Finding the pressure that gives Cd2AsI (P-6m2) a chosen density

This section determines the pressure that brings the density of Cd2AsI (P-6m2) to 6.969 g/cm³ within 0.030 g/cm³. The calculations use PBEsol in GPAW. The calculations cover only the settings 0, 0.5, 1 and 2 GPa.

We start the search at 0 GPa, which gives 6.776 g/cm³.

The value so far is too low. Since pressure raises the density, the next run moves to 0.5 GPa, which gives 6.847 g/cm³.

Drawing a straight line through the last two results, we expect the target at about 1.36 GPa. The nearest setting we can use is 1 GPa, which yields 6.914 g/cm³.

The last step goes the right way but not far enough, so we move on to 2 GPa. It gives 7.043 g/cm³.

The target 6.969 g/cm³ falls between the results for 1 GPa and 2 GPa, which neighbour each other among the settings. Since neither result lies within the tolerance, the search ends with 1 GPa as the closest setting, at 6.914 g/cm³. A straight line between the two results reaches the target near 1.43 GPa.